Goal: find which of 14 crystals of space group I-4m2 that contain carbon has a density of 2.6 g/cm³, within 0.3 g/cm³. The density is calculated for one candidate at a time with PET-OMAD-S in UPET. For guidance, the known mean atomic mass of all candidates:

```json
[
  {"candidate": "Si2C3", "mean atomic mass (u)": 18},
  {"candidate": "Si2Ge2SnC", "mean atomic mass (u)": 55},
  {"candidate": "Si5Ge4C", "mean atomic mass (u)": 44},
  {"candidate": "Si9C", "mean atomic mass (u)": 26},
  {"candidate": "Ge3Sn5C2", "mean atomic mass (u)": 84},
  {"candidate": "ZrTa3Si4C8", "mean atomic mass (u)": 53},
  {"candidate": "Ge2Pb3C", "mean atomic mass (u)": 130},
  {"candidate": "TiNbCN", "mean atomic mass (u)": 42},
  {"candidate": "TiTaNb2C4", "mean atomic mass (u)": 58},
  {"candidate": "Si5Ge3C2", "mean atomic mass (u)": 38},
  {"candidate": "Si12Sn3C", "mean atomic mass (u)": 44},
  {"candidate": "Ge4SnC", "mean atomic mass (u)": 70},
  {"candidate": "TaNbCN", "mean atomic mass (u)": 75},
  {"candidate": "Hf4CN2", "mean atomic mass (u)": 108}
]
```

Among crystals of space group I-4m2 that contain carbon, a higher mean atomic mass has mostly gone with a higher density in earlier results, so that guides which candidate to try. Si2Ge2SnC is calculated first and gives 4.9 g/cm³. That is too high, so the next candidate should have a lower mean atomic mass: Si9C, with 26 u, which gives 2.5 g/cm³. The search ends here, with this crystal as the answer.